Here the biaxial strain in the (100) plane serves as the setting to be tuned. The goal is a density of 4.990 g/cm³ for GaInAsP (Pmm2), within 0.007 g/cm³, as calculated with PET-MAD-S 1.6+D3(BJ) in UPET 0.3.1. Runs could be carried out at -1, -0.5, 0, +0.5 and +1 % and at no other setting.

The search begins at 0 %, which gives 5.060 g/cm³. The last result was too high. The correction follows from the fact that stretching a crystal usually lowers its density. The next run was made at +0.5 %. This gave 5.027 g/cm³. A linear estimate from the last two results points to about +1.06 %. The run at +1 %, the closest available setting, gives 4.993 g/cm³. The target was 4.990 g/cm³, and this result lies within the tolerance. The search therefore ends.